The task was to find, by calculation with MACE-MPA-0 in MACE 0.3.16, the pressure at which Ba3Ti2SnO9 (P4/mmm) has a volume per atom of 13.243 Å³ within 0.050 Å³. Keep in mind that we can run it at 0, 4, 8 and 16 GPa, and at no other setting.

Starting at 0 GPa, the result was 13.591 Å³. Up to now the value is too high. It is known that pressure lowers the volume per atom. Following that, the search moves on to 8 GPa, where the result is 12.978 Å³. Going by a straight line through the last two points, the target should be reached near 4.5 GPa. The nearest available setting, 4 GPa, gave 13.262 Å³. This result is close enough to 13.243 Å³, so no further runs are needed. The search took three runs in total.